This search finds the strain along [001] under uniaxial stress for which the uniaxial stress of CdCuAg (Imma) equals -0.89 GPa within 0.09 GPa. Calculations: PBEsol, SIESTA. We can only run the calculations at -1.5, -0.75, +0.75 and +1.5 %.

The first run, at +0.75 %, gives 0.46 GPa. Because more stretching needs more tensile stress, a result that is too high calls for a move toward -0.75 %. That run gives -0.50 GPa. From the last two runs, a straight line hits the target at roughly -1.36 %. At -1.5 %, the closest setting, the result is -0.93 GPa. This is within the tolerance, so the search ends.